### Finding the pressure that gives ZrTiPd2Sn2 (P-4m2) a chosen maximum zone-centre phonon frequency without LO shift

The task: find the pressure at which ZrTiPd2Sn2 (P-4m2) has a maximum zone-centre phonon frequency without LO shift of 243.66 cm⁻¹, within 1.00 cm⁻¹. We calculate with PBEsol in Quantum ESPRESSO 7.5. We treat the settings as a discrete list: 0, 2, 4 and 6 GPa. A run at any value outside this list is not possible.

We start with 0 GPa and obtain 227.11 cm⁻¹. Our first choice is the setting at one end of the range, and the result is too low. Only one side is left to search. We continue with 2 GPa, which gives 233.62 cm⁻¹. A straight line through the last two runs reaches the target at about 5.1 GPa. The nearest available setting is 6 GPa, which gives 247.01 cm⁻¹. Between 2 GPa and 6 GPa the value crosses the target, so 4 GPa comes next. It yields 240.58 cm⁻¹. No available setting meets the tolerance. The target of 243.66 cm⁻¹ falls between 4 GPa and 6 GPa, of which 4 GPa comes closer with 240.58 cm⁻¹. Interpolating linearly between them, we expect the target at roughly 5.0 GPa.